**Finding the strain along [001] under uniaxial stress that gives FeCo3Ni3Pd (P-4m2) a target uniaxial stress**

At what strain along [001] under uniaxial stress does FeCo3Ni3Pd (P-4m2) reach a uniaxial stress of 2.33 GPa, to within 0.40 GPa? Calculations with PBEsol in VASP 6.6.1 can settle this. For this one, runs can be done at -2.4, -1.2, +1.2 and +2.4 % and nowhere in between.

Starting at -1.2 %, the run gives -2.03 GPa. At this point the result is too low. The physics helps here: more stretching needs more tensile stress. So +2.4 % is the sensible next step, and it returns 4.35 GPa.

The linear estimate through the last two runs is about +1.3 %. Running the nearest setting, +1.2 %, gives 2.16 GPa. +1.2 % is the answer, with 2.16 GPa, reached in three runs.